Which strain along [001] under uniaxial stress gives NbH2 (fluorite) a basal-plane phonon-limited resistivity at 300 K of 12.6 μΩ cm, within 0.1 μΩ cm, is the question here, and calculations with r2SCAN in the unnamed code settle it. We restrict the runs to -2.4, -1.2, +1.2 and +2.4 %, and no intermediate settings are computed.

At +1.2 %, the first calculation yields 14.0 μΩ cm. This is too high, and a single run does not show which way to go, so a second run follows at -2.4 %. It gives 12.6 μΩ cm. This is within the tolerance of the target value, so the search ends.